### Pressure as a means to set the minimum optical phonon frequency of Pb2SeS (R-3m)

This section finds the pressure at which Pb2SeS (R-3m) has a minimum optical phonon frequency of 63.23 cm⁻¹, within 0.60 cm⁻¹. The runs use PBEsol in VASP. Values can be obtained at 0, 1.5, 3 and 4.5 GPa, but not in between.

A first run is made at 0 GPa. The result is 54.62 cm⁻¹. Too low a result at the end of the range leaves only one direction open. The first run gave such a result. The next run therefore uses 1.5 GPa. It yields 58.56 cm⁻¹. A linear estimate from the last two runs puts the target near 3.3 GPa. The closest available setting is 3 GPa, which gives 62.06 cm⁻¹. This is closer, but still short of the target. The next run goes on to 4.5 GPa. It gives 65.10 cm⁻¹. Neither 3 GPa nor 4.5 GPa reaches 63.23 cm⁻¹ within the tolerance, though the target lies between their results. These two settings are neighbours, so no setting fits. Of the two, 3 GPa is closer, with 62.06 cm⁻¹. A straight line through both results meets the target near 3.6 GPa.